Which pressure gives Ti2Ni (Fd-3m) the lattice parameter a we want?

I want the lattice parameter a of Ti2Ni (Fd-3m) to come to 11.12 Å, within 0.01 Å, and I search for the pressure that achieves this with MEAM calculations in LAMMPS. Keep in mind that the calculations cover just 0, 1.5, 3, 4.5 and 6 GPa. Values in between were not computed.

Starting at 1.5 GPa, I obtain 11.16 Å. The value so far is too high. Since pressure usually shortens the lattice parameters, I know which side to search on, and I try 3 GPa next. It gives 11.12 Å. Close enough: the search finishes here, after two runs in total.